Finding the biaxial strain in the (0001) plane that gives PtSe2 (CdI2 type) a chosen mean nearest-neighbour distance

In this part I wanted to find out at which biaxial strain in the (0001) plane the mean nearest-neighbour distance of PtSe2 (CdI2 type) reaches 2.5526 Å, within 0.0010 Å. To answer this I ran calculations with PBE+D3(BJ) in the unnamed plane-wave code. I could only run the calculations at 0, +1, +2 and +3 %.

I started at +2 % and got 2.5434 Å. The value so far was too low. Since stretching a crystal usually moves its atoms apart, I moved to +3 %, which gave 2.5528 Å. That is close enough to the target of 2.5526 Å, and the search ended after two runs.